We want to find the pressure at which LuNbO4 (P-4m2) has a lattice parameter a of 3.543 Å, within 0.003 Å. To find it, we use calculations with MACE-MPA-0, carried out in MACE 0.3.16. Calculations are available only at the following settings: 0, 4, 8, 12 and 16 GPa.

The search begins at 0 GPa, where the result is 3.581 Å. The value so far is too high. Since pressure usually shortens the lattice parameters, the next setting should lie on the side this indicates, so we try 8 GPa. It gives 3.543 Å. At 8 GPa we obtain 3.543 Å, which meets the target. In total the search needed two runs.